The minimum direct gap of ZnS (P6_3mc) is to be brought to 1.70 eV, within 0.02 eV. The required biaxial strain in the (10-10) plane is found by runs with PBE, done in VASP. Calculations can be carried out at -3, -1.5, 0, +1.5 and +3 %, and at no other settings.

First, 0 % is tried. It gives 2.02 eV. The value is too high. Which way to go cannot be told from one run. A second run at −3 % gives 2.07 eV.

The last step went the wrong way. So the next run is made on the other side, at +3 %. It gives 1.70 eV. This is within the tolerance, and the search ends.